Goal: find the pressure at which the density of ZnAg2SnS4 (I-4) equals 5.00 g/cm³ to within 0.03 g/cm³. Method: HSE06 calculations in the unnamed code. For this question, the set of allowed settings is fixed: 0, 2, 4 and 8 GPa.

At 0 GPa, the first run gives 4.71 g/cm³.

At this point the result is too low. It is known that pressure raises the density. Applying this, the next setting is 4 GPa, and the run gives 5.00 g/cm³.

This is within the tolerance, so the search ends.